We sought the pressure at which the lattice parameter a of LiMgAs (half-Heusler) reaches 5.8631 Å, within 0.0200 Å, using PBEsol calculations in VASP. Within this study, runs can be made at 0, 5, 10 and 20 GPa and at no other setting.

At 20 GPa, the initial calculation yields 5.6640 Å. At this stage the result was too low. It is known that pressure usually shortens the lattice parameters, so 5 GPa was chosen next, giving 5.9795 Å. From a straight line through the two most recent points, the target lies at roughly 10.5 GPa. At 10 GPa, the closest setting available, we obtain 5.8514 Å. Since this result is within the tolerance, no further runs were needed. In total, the search took three runs.

All calculations from this search appear in the following table, in the order in which they were run.

\begin{tabular}{lr}
\hline
pressure (GPa) & a (Å) \\
\hline
20 & 5.6640 \\
5 & 5.9795 \\
10 & 5.8514 \\
\hline
\end{tabular}